Goal: among 10 films that contain sodium, one with an ionisation energy of 6.625 eV, within 0.200 eV. The ionisation energy is calculated per candidate with LDA in CP2K.

The following table gives the band gap of the candidates, taken from earlier calculations.

| candidate | crystal structure | film | band gap (eV) |
|---|---|---|---|
| NaAsClF5(001) | – | 8 Å, Cl at the surface | 3.471 |
| NaBiS2(11-20) | R-3m | 8.0 Å | 1.554 |
| NaYAsBr(11-20) | R3m | 16.5 Å | 1.515 |
| Na2Se(110) | antifluorite | 14.5 Å | 1.868 |
| NaAsF6(001) | – | 8 Å, F at the surface | 5.196 |
| Na2Te(111) | antifluorite | 8.2 Å | 2.166 |
| NaMgSb(001) | P4/nmm | 7.6 Å | 1.210 |
| NaSbO2(001) | C2/c | 8.7 Å | 1.609 |
| NaNO2(010) | Imm2 | 5.4 Å | 2.454 |
| Na3Bi(10-10) | P6_3/mmc | 4.7 Å | 0.234 |

Among films that contain sodium, a larger band gap has mostly gone with a higher ionisation energy in earlier results. The search uses this to choose candidates.

The search begins with Na2Se(110), which gives 4.809 eV.

Since the value is below the target, the next choice is NaNO2(010), whose band gap is larger at 2.454 eV. The result is 6.545 eV.

The search ends with this crystal, which meets the target after two runs.